Our task concerns SiS2 (Ibam). We look for the pressure at which its band gap is 2.121 eV, within 0.030 eV. The calculations use LDA and run in Quantum ESPRESSO. The crystal structures were relaxed before these calculations. This was done with another method, PBE+D3(BJ). Only the following settings can be chosen for a run: 0, 2, 4 and 8 GPa.

The first run is at 0 GPa. It gives 2.413 eV. The first run sat at one end of the range of settings, and its result came out too high. That leaves settings on one side only. The next run, at 4 GPa, gives 1.993 eV. A linear estimate from the last two runs points to about 2.8 GPa. We cannot use that exact value. The closest setting is 2 GPa, and it gives 2.132 eV. That is what we wanted. The target of 2.121 eV is reached within the tolerance, and the search ends after three runs.